Here I looked for the pressure that gives HfAlPd2 (Heusler) a lattice parameter a of 6.35 Å, allowing a deviation of 0.01 Å. All runs used PET-OMAD-S in UPET. Since the calculations can only be done at 0, 4, 8 and 16 GPa, the question really comes down to which of these settings gets closest.

I started at 16 GPa, which gives 6.18 Å.

The current result is too low, and pressure usually shortens the lattice parameters. Putting those two together, the next setting to try was 8 GPa. It gave 6.26 Å.

A straight line through the last two runs reaches the target at about -1.0 GPa. The nearest setting available is 0 GPa, which gives 6.35 Å.

Since this is within the tolerance, the search is finished, with three runs in total.

The table below collects all of these runs, in the sequence in which they were carried out.

```
pressure (GPa)  a (Å)
16               6.18
8                6.26
0                6.35
```